We looked for the biaxial strain in the (001) plane that brings the density of C (diamond) to 3.519 g/cm³ (tolerance 0.007 g/cm³), calculating with CHGNet 0.3.0 in the chgnet package. The settings open to us are limited to -2.25, -1.5, -0.75 and 0 %.

The first run, at 0 %, gives 3.499 g/cm³. The value so far is too low. Since stretching a crystal usually lowers its density, the next run uses −0.75 %, which gives 3.534 g/cm³. No available setting hits 3.519 g/cm³ closely enough. It sits between the values for the neighbouring settings −0.75 % and 0 %, with −0.75 % the closer at 3.534 g/cm³. A linear estimate between the two reaches the target at about −0.43 %.